Which of 12 crystals that contain aluminium has a shear modulus of 25.3 GPa, within 5.0 GPa? To find out, the shear modulus was calculated for one candidate after another with PET-MAD-S 1.6 in UPET 0.3.1. The following table shows the formation energy of each candidate, which was obtained in earlier calculations.

\begin{tabular}{lrr}
\hline
candidate & structure & formation energy (eV/atom) \\
\hline
Al2GaB3N6 & P31m & -0.942 \\
Al2Ga3Sb3P2 & Imm2 & -0.320 \\
Al2InBSb4 & R3m & 0.055 \\
Al3GaP4 & P-43m & -0.682 \\
BaAlGe & P-6m2 & -0.587 \\
TiTaAl4 & Amm2 & -0.387 \\
Al2Ga2SbN3 & Pm & -0.540 \\
Sc4AlN5 & R-3m & -2.043 \\
TiTaAl6 & C2/m & -0.413 \\
Al2In2SeS5 & C2 & -0.923 \\
NaZrAl4 & Pm & -0.033 \\
Al3SbAs2 & P3m1 & -0.460 \\
\hline
\end{tabular}

The choice of candidates was guided by earlier results for crystals that contain aluminium, in which a higher formation energy is mostly accompanied by a lower shear modulus. For the first candidate, Al2Ga2SbN3, the shear modulus is 33.4 GPa. Since the result is too high, I moved to Al3SbAs2, whose formation energy is higher at -0.460 eV/atom, and this gives 34.5 GPa. The result for Al3SbAs2 moved away from the target, against the rule of thumb, so the formation energy is clearly not all that matters. The search continues below. Since the result is too high, I moved to TiTaAl4, whose formation energy is higher at -0.387 eV/atom, and this gives 80.4 GPa. Contrary to the rule of thumb, TiTaAl4 is further from the target, so other factors besides the formation energy must play a part. The search continues. Since the result is too high, I moved to Al2InBSb4, whose formation energy is higher at 0.055 eV/atom, and this gives 27.2 GPa. Since this is within the tolerance, the search ended here with the crystal that was being looked for, having needed four runs.